The share of Ga replaced by Al is sought at which Ga4SbAs2P (P-42m) has a Debye temperature of 338.20 K, within 3.00 K, using calculations with PET-OMat-S in UPET 0.3.1. Runs could be performed at 0, 25, 50, 75 and 100 % and at no other settings.

At 100 %, the first run yields 368.73 K. The first run, at the extreme end of the available settings, gives a value above the target, so only the settings on one side remain. The next is 75 %, which gives 352.03 K. A linear estimate from the last two runs puts the target near 54 %. The closest setting available is 50 %, which gives 338.32 K. With this value inside the tolerance, no further runs are needed.